At which biaxial strain in the (001) plane does the density of Ba2TiTaO6 (P4/mmm) reach 7.090 g/cm³, give or take 0.010 g/cm³? Calculations with PBE in VASP can answer that. The choice is limited to the settings that can actually be calculated, namely -1, 0, +1 and +2 %.

The search opens at 0 %, with a result of 7.277 g/cm³. The value so far is too high. Since stretching a crystal usually lowers its density, the next setting to try is +1 %, which gives 7.181 g/cm³. Drawing a straight line through the last two results puts the target near +1.9 %. We take +2 %, the closest setting on offer, and get 7.084 g/cm³. That is within the tolerance, so the search ends here after three runs.